Target: density of Rb3Bi (Fm-3m) equal to 4.085 g/cm³ (tolerance 0.040 g/cm³). Varied: share of Rb replaced by K. Method: PET-MAD-S 1.6, UPET. The permitted settings are 0, 33.3, 66.7 and 100 %. No other values can be requested.

The first run, at 0 %, gives 4.300 g/cm³.
66.7 % is run second. The first run used an extreme setting and gave too high a value, which leaves only settings on one side. The value for 66.7 % is 3.819 g/cm³.
The last two runs, joined by a straight line, give an estimate of 30 %. At 33.3 %, the nearest setting available, the result is 4.065 g/cm³.
This is within the tolerance, and the search ends.